Out of 15 crystals of three elements, which has a maximum zone-centre phonon frequency without LO shift of 711 cm⁻¹, within 20 cm⁻¹? I computed candidates one after another with PBEsol in the unnamed code. Here are the candidates with their mean nearest-neighbour distance, taken from earlier calculations:

| candidate | structure | mean nearest-neighbour distance (Å) |
|---|---|---|
| LiCdBi | P4/nmm | 2.9666 |
| ZrGeO4 | I4_1/a | 1.8398 |
| Ca3SiS | P3m1 | 2.8664 |
| YAlN2 | P3m1 | 1.9773 |
| Mg3ZnO4 | P4/mmm | 2.1031 |
| Nb4CN2 | I4/mmm | 2.1380 |
| K2HF | P4/mmm | 2.7039 |
| TiWO4 | I-4m2 | 1.9497 |
| YBiO4 | C2/c | 2.0994 |
| Cs2PtCl6 | Fm-3m | 2.6112 |
| Al3CoCu | P3m1 | 2.4091 |
| Pt6SiGe2 | P-6 | 2.4617 |
| ScTaO4 | Pnc2 | 1.9491 |
| Al3Sb2As | Imm2 | 2.5325 |
| Zr3HfO8 | P-42m | 2.0671 |

Going by past results for crystals of three elements, those with a larger mean nearest-neighbour distance mostly show a lower maximum zone-centre phonon frequency without LO shift, and the candidate is chosen accordingly.

1. First up: ZrGeO4, giving 766 cm⁻¹.
2. Above the target. A larger mean nearest-neighbour distance is tried with ScTaO4 (1.9491 Å), which gives 842 cm⁻¹.
3. That went against the rule of thumb: ScTaO4 is further from the target, so more than the mean nearest-neighbour distance matters. Since the value is too high, the next candidate is Nb4CN2, whose mean nearest-neighbour distance is larger (2.1380 Å). Result: 700 cm⁻¹.

That is the one, so no further candidates need to be checked.